This search goes through 15 crystals of three elements to find a minimum direct gap of 3.624 eV, within 0.300 eV. One candidate is calculated at a time, using B3LYP in VASP 6.6.1. The crystal structures were relaxed beforehand with r2SCAN.

The mean atomic mass of every candidate is known beforehand:

| candidate | mean atomic mass (u) |
|---|---|
| ScAlN2 (Cm) | 24.99 |
| ZrTi3O8 (Immm) | 30.23 |
| SrSnO3 (I4/mcm) | 50.87 |
| Ta2MoO8 (Cmm2) | 53.26 |
| GeSn2N4 (P2_1/m) | 52.30 |
| TiSi2O6 (C2/c) | 22.23 |
| Al2CO (P-4m2) | 20.49 |
| CdPbTe2 (P3m1) | 143.70 |
| RbClO3 (R3m) | 33.78 |
| SiCO4 (P2_1) | 17.35 |
| LuScO3 (R3m) | 53.58 |
| Ba3SeS2 (P-3m1) | 92.51 |
| AlIn2Sb3 (Imm2) | 103.65 |
| Li3VO4 (Pnma) | 16.97 |
| In6As5P (P3m1) | 91.21 |

In crystals of three elements, as earlier results show, the minimum direct gap mostly falls as the mean atomic mass rises: a higher mean atomic mass goes with a smaller minimum direct gap. This guides the search.

For a start, TiSi2O6 is taken. Its minimum direct gap is 5.371 eV.

The result is above the target. A crystal with a higher mean atomic mass is next, SrSnO3 at 50.87 u, and it gives 3.737 eV.

That settles it: this is the crystal that was looked for.